Here the question is at what pressure the change in volume per atom of AlNiCu (Imma) comes to -2.041 % within 0.100 %, and it is answered by MACE-MPA-0 calculations run in MACE. At 1.5, 3, 4.5 and 6 GPa, and at no other setting, runs could be performed.

Starting at 1.5 GPa, the calculation yields -1.053 %. At the outermost setting the value already exceeded the target, which leaves settings on one side only. Of these, 4.5 GPa is run next, with a result of -2.988 %. Joining the last two runs by a straight line gives an estimate of about 3.0 GPa, and the closest setting that can be used, 3 GPa, gives -2.046 %. This meets the target: at 3 GPa the value is -2.046 %, after three runs in total.